# Search among crystals of four elements for a given formation energy

This search covers 8 crystals of four elements, and the aim is a formation energy of -1.678 eV/atom within 0.100 eV/atom. Candidates are calculated one by one with PBEsol in GPAW. Already known for all candidates, the mean atomic mass is listed below.

| candidate | mean atomic mass (u) |
|---|---|
| TiSiGeN4 (Pm) | 29.2 |
| Ba3Ti2NbO9 (Cmmm) | 49.6 |
| ZnGa2Te2Se2 (C2) | 88.3 |
| SrLuCuS3 (Cmcm) | 70.4 |
| SrCaZr2O6 (P4/mmm) | 40.6 |
| WSi2GeO8 (Pmmm) | 36.7 |
| ScTaAl2As2 (F222) | 71.6 |
| ScPb2AsO6 (P4/mmm) | 63.0 |

Earlier results for crystals of four elements show that those with a higher mean atomic mass mostly have a higher formation energy, and this guides the choice.

First in line is Ba3Ti2NbO9, whose formation energy is -3.124 eV/atom. Since the result is below the target, the next candidate has a higher mean atomic mass. The choice is ScTaAl2As2 (71.6 u), which gives -0.458 eV/atom. Drawing a straight line through the two latest results gives a mean atomic mass of about 61.5 u. Among the remaining crystals, ScPb2AsO6 (63.0 u) is nearest, with a result of -1.687 eV/atom. That value lies close enough to -1.678 eV/atom, and this crystal ends the search after three runs.